We look among 11 crystals that contain barium for one with a formation energy of -2.68 eV/atom, within 0.10 eV/atom. The candidates are calculated one after the other with SevenNet-0, using SevenNet 0.13.0. The table below lists the volume per atom of each candidate, taken from earlier calculations.

| candidate | volume per atom (Å³) |
|---|---|
| Ba3Zr2O7 (I4/mmm) | 16.7 |
| Ba6SnPbO2 (Fm-3m) | 34.0 |
| Ba2HfTiO6 (Amm2) | 14.3 |
| BaZrTiSnO6 (P4mm) | 14.6 |
| Ba2LiScO4 (P4/mmm) | 17.7 |
| K2Ba3Sr3 (R3m) | 59.8 |
| BaSO4 (Cmcm) | 17.6 |
| BaGeCO (P3m1) | 17.7 |
| BaSrDyNbO6 (F-43m) | 15.4 |
| BaCd2P2 (P-3m1) | 26.3 |
| Ba2ScNbO6 (P4/mmm) | 14.6 |

For crystals that contain barium, previous results indicate that the formation energy is mostly higher where the volume per atom is larger. The search makes use of this when choosing the next crystal. Starting with Ba2HfTiO6, we obtain a formation energy of -3.28 eV/atom. Since the value falls short of the target, the next candidate should have a larger volume per atom. This is Ba2LiScO4, at 17.7 Å³, which yields -2.70 eV/atom. Since this agrees with -2.68 eV/atom, the crystal sought has been found, after two runs.